There are 12 point defects in crystals that contain gallium to choose from, and the one wanted has a change in volume per atom of 1.9 %, to within 0.2 %. Its change in volume per atom is found by calculations with GFN1-xTB in tblite, done for one candidate after another. For each candidate, the distance to the site's neighbours has been calculated before, and the values are given in the table below.

```
candidate	crystal structure	defect	mean distance to neighbours (Å)
Ga3As2P	P3m1	C-doped, cell of 24 atoms	2.156
GaP	I-4m2	12.5% Sn, +2.4% biaxial strain in the (001) plane	2.598
Ga2InAs3	Imm2	Si-doped, cell of 30 atoms	2.493
AlGa2As2P	P3m1	12.5% Si	2.376
GaAs	wurtzite	5.56% C	2.144
Al2Ga2As3P	P-4m2	N-doped, cell of 32 atoms	2.058
GaInP2	Pmn2_1	Pb-doped, −2.25% biaxial strain in the (001) plane, cell of 32 atoms	2.633
AlGa5As6	R3	S-doped, cell of 24 atoms	2.489
GaAl3As4	P-43m	Be-doped, cell of 32 atoms	2.303
Ga4SbAs3	P3m1	In-doped, cell of 32 atoms	2.709
AlGaIn2P4	R3m	25% Te	2.831
Al2Ga2AsP3	Pm	12.5% Pb, +3.6% biaxial strain in the (100) plane	2.746
```

Earlier results for point defects in crystals that contain gallium show that those with a larger distance to the site's neighbours mostly also have a larger change in volume per atom. This was used to guide the choice of candidates. AlGa2As2P with 12.5% Si is calculated first, with a result of 0.4 %. Since the result is below the target, a crystal with a larger distance to the site's neighbours is chosen next. This is S-doped AlGa5As6, whose distance to the site's neighbours is 2.489 Å, and it gives 1.6 %. The last two results give a straight line. The target lies at a distance to the site's neighbours of about 2.517 Å. Of the candidates left, Si-doped Ga2InAs3 is closest (2.493 Å). It gives 0.6 %. The result for Si-doped Ga2InAs3 does not follow the rule of thumb and lies further from the target. This means that other things besides the distance to the site's neighbours play a part, and the search goes on. Since the result is below the target, a crystal with a larger distance to the site's neighbours is chosen next. This is GaP with 12.5% Sn, whose distance to the site's neighbours is 2.598 Å, and it gives 1.9 %. This matches the target of 1.9 % within the tolerance, so the search among the crystals ends here.